Aim of this series: the strain along [1-100] under uniaxial stress giving CaSi2 (R-3m) a uniaxial stress of −2.7 GPa within 0.3 GPa, found from runs with PET-OMat-S in UPET 0.3.1. The runs were limited to -2.4, -1.2, +1.2 and +2.4 %. No other settings were possible.

Started at +1.2 %. Result: 1.4 GPa.

So far the result was too high. It is known that more stretching needs more tensile stress. On that basis −1.2 % was chosen next. It gave −1.3 GPa.

Fitting a straight line to the last two runs gave about −2.4 %. The closest setting on hand, −2.4 %, was run next and gave −2.6 GPa.

The search ended here, since the result was inside the tolerance. Total: three runs.